### Selecting from crystals of space group Pmmn by longitudinal speed of sound

The question is which of 11 crystals of space group Pmmn has a longitudinal speed of sound of 4.794 km/s, within 0.100 km/s. The longitudinal speed of sound is calculated for one candidate at a time with PBEsol in VASP 6.6.1. The table below lists the mean atomic mass, already known, for each candidate.

```
candidate  mean atomic mass (u)
AlAg                      67.43
CuAg                      85.71
RuC2                      41.70
Zr2CN                     52.12
NiSi                      43.39
CoCu                      61.24
Pb2SeS                   131.36
CuIr                     127.88
Ta2S5                     74.60
AlCu                      45.26
MgPbS2                    73.91
```

In earlier results for crystals of space group Pmmn, the longitudinal speed of sound is mostly lower where the mean atomic mass is higher. This is used to choose the next candidate.

A first calculation, for Pb2SeS, yields a longitudinal speed of sound of 3.492 km/s.

This is too low, so a crystal with a lower mean atomic mass is next: CuAg, with 85.71 u. It gives 4.256 km/s.

From a linear estimate through the last two results, the target lies near a mean atomic mass of 53.56 u. The closest remaining candidate is Zr2CN, at 52.12 u, which gives 8.382 km/s.

A straight line through the last two results puts the target at a mean atomic mass of about 81.33 u. Of those left, Ta2S5 comes nearest (74.60 u), and it gives 2.725 km/s.

The last two results, joined by a straight line, point to a mean atomic mass near 66.38 u. Next is AlAg, whose mean atomic mass of 67.43 u is closest, and it gives 4.829 km/s.

Here the search stops, since this crystal meets the target within the tolerance.